The task is to find the biaxial strain in the (0001) plane at which Al2GaInO6 (R3) has a minimum direct gap of 3.10 eV. A result within 0.02 eV counts. We use PBE+D3(BJ) in CP2K 2026.2. We can only run the calculation at a fixed set of settings. These are -3.6, -2.4, -1.2 and 0 %.

The first run is at 0 %. It gives 2.92 eV. The first run sat at the edge of the available settings. Its result was too low, so every remaining candidate lies on one side. We try -2.4 % and get 3.13 eV. We have the target trapped between -2.4 % and 0 %. The next run goes in the middle ground, at -1.2 %. It returns 3.04 eV. Here we must stop. The results for -2.4 % and -1.2 % bracket the target of 3.10 eV. Yet both miss the tolerance, and there is no setting between them. We report -2.4 % as the closest, with 3.13 eV. Linear interpolation puts the target near -2.0 %.

All runs are collected in the following table. They appear in the order in which they were done.

| strain (%) | minimum direct gap (eV) |
|---|---|
| 0 | 2.92 |
| -2.4 | 3.13 |
| -1.2 | 3.04 |